Which of the crystals of space group Cm that contain phosphorus meets a target band gap?

Using GPAW 26.7.0 at the WC level, we calculate the band gap of 10 crystals of space group Cm that contain phosphorus one at a time until a value of 1.407 eV, within 0.050 eV, is found. The geometries used here were obtained from earlier relaxations with r2SCAN. For each candidate, the mean atomic mass is available in advance and is shown below.

| candidate | mean atomic mass (u) |
|---|---|
| Al6As5P | 47 |
| In4SbAs2P | 95 |
| Ga5AsP4 | 55 |
| In6As5P | 91 |
| WMoP3N | 64 |
| Al2GaAs2P | 51 |
| Al5AsP4 | 33 |
| AlIn2PN2 | 53 |
| Ga6As5P | 69 |
| GaIn4BAs3P3 | 71 |

In the case of crystals of space group Cm that contain phosphorus, earlier work shows that a higher mean atomic mass is largely associated with a smaller band gap, and the search is steered accordingly. For the first candidate, AlIn2PN2, the calculated band gap is 0.000 eV. With the value too low, a lower mean atomic mass is sought, and Al5AsP4 (33 u) is selected. It returns 1.362 eV. Agreement with 1.407 eV is achieved within the tolerance, identifying this crystal as the one sought.